The task is to find the biaxial strain in the (001) plane that brings the density of Cd4SeS3 (C2/m) to 6.043 g/cm³, within 0.007 g/cm³. Each run uses PBE in VASP. Runs are possible at -1.5, -1, -0.5 and 0 % only.

The initial setting is 0 %, and the result is 6.025 g/cm³. So far the result is too low, and stretching a crystal usually lowers its density. The next run therefore uses −0.5 % and yields 6.060 g/cm³. The settings −0.5 % and 0 % are neighbours, and the target of 6.043 g/cm³ lies between their results, but neither result falls within the tolerance. The closest is −0.5 %, with 6.060 g/cm³. A straight line between the two results reaches the target at about −0.26 %.